The question is at which shear strain between [0001] and [1-100] the mean nearest-neighbour distance of GePb2Se3 (P-3m1) reaches 2.9171 Å, within 0.0010 Å. I answer it with PBEsol calculations in GPAW. Keep in mind that the setup allows 0, +1.2, +2.4 and +3.6 % and nothing else.

My first run is at +3.6 %. It gives 2.9011 Å. A value below the target came from the very first run, which used an extreme setting. Only the settings on the opposite side are left, and +1.2 % is tried next, giving 2.9169 Å. That is within the tolerance, and the search stops here.